To find which of 14 crystals that contain indium has an effective electron mass of 0.213 mₑ within 0.009 mₑ, calculations with PBEsol+D3 in GPAW 26.7.0 were carried out candidate by candidate. The following table gives the band gap of the candidates, taken from earlier calculations.

| candidate | structure | band gap (eV) |
|---|---|---|
| AlInAs2 | P-4m2 | 0.765 |
| AlIn2Sb2P | I-4m2 | 0.329 |
| AlIn3O6 | R3 | 1.833 |
| InSe | C2/m | 0.576 |
| AlInO3 | R3c | 2.513 |
| In4Se3S | P3m1 | 0.467 |
| GaInS2 | R3m | 0.915 |
| Al3InO6 | R3 | 3.733 |
| GaIn2P3 | Imm2 | 0.902 |
| GaIn3H12 | R-3m | 0.312 |
| GaInS2 | P-3m1 | 1.000 |
| In2SeS | R3m | 0.489 |
| Ga3InSe4 | P3m1 | 0.516 |
| GaInSe2 | P-3m1 | 0.417 |

For crystals that contain indium, earlier results indicate that the effective electron mass is mostly larger where the band gap is larger. This was taken into account when the candidates were chosen. A value of 0.072 mₑ was obtained for the first candidate, GaIn2P3. This result is too low, so a candidate with a larger band gap was taken next: AlInO3, with a band gap of 2.513 eV. It gave 0.289 mₑ. The two most recent results, joined by a straight line, point to a band gap of roughly 1.949 eV. AlIn3O6, with 1.833 eV, is the nearest remaining candidate, and its calculation gave 0.212 mₑ. The search was accordingly concluded, this crystal being the one that was looked for.